# Searching crystals that contain arsenic for a target minimum direct gap

The aim is to identify one of 8 crystals that contain arsenic with a minimum direct gap of 0.494 eV, accurate to 0.040 eV, and PBEsol calculations in SIESTA are carried out candidate by candidate. Structural relaxation preceded the calculations and was performed with r2SCAN.

Listed below is the known mean atomic mass of each candidate crystal.

```
candidate          mean atomic mass (u)
Al5As3P2 (Imm2)                   42.16
Zn2Ge2SbAsP2 (P1)                 66.83
AlGaAsP (Cm)                      50.65
Ga8As5P3 (P2)                     64.08
Zn2Sn2SbAsP2 (P1)                 78.35
Al3B2As2P3 (R3m)                  34.53
Ga3B2As5 (R3m)                    60.54
Zn2Si2SbAsP2 (P1)                 55.70
```

For crystals that contain arsenic, earlier results show that the mean atomic mass and the minimum direct gap mostly move in opposite directions, with a higher mean atomic mass usually coinciding with a smaller minimum direct gap, and the search made use of this.

Beginning with AlGaAsP, one obtains a minimum direct gap of 1.645 eV.

Too high a result leads next to Zn2Sn2SbAsP2, whose mean atomic mass of 78.35 u is higher, and the calculation gives 0.185 eV.

As the result falls short of the target, the search turns to a crystal with a lower mean atomic mass, namely Zn2Ge2SbAsP2 (66.83 u), and obtains 0.500 eV.

As this result meets the target within the tolerance, this crystal is the one being looked for, and the search was complete after three runs.